### The mean nearest-neighbour distance of AlBN2 (Cm) as a function of biaxial strain in the (001) plane: locating the target

The question for AlBN2 (Cm) is at which biaxial strain in the (001) plane its mean nearest-neighbour distance reaches 1.594 Å, within 0.001 Å. We are answering it with PW91 calculations in SIESTA. For now, the set of settings we can run is limited to -1, -0.5, 0, +0.5 and +1 %.

At +0.5 %, the starting point, the result is 1.602 Å.

Our current value is too high, and stretching a crystal usually moves its atoms apart. That tells us which side to search, so the next setting was -0.5 %, giving 1.597 Å.

A straight line through the last two runs reaches the target at about -1.10 %. The nearest setting we can use is -1 %, which gives 1.594 Å.

We are now within the tolerance of the target, so no further runs are needed. In total the search took three runs.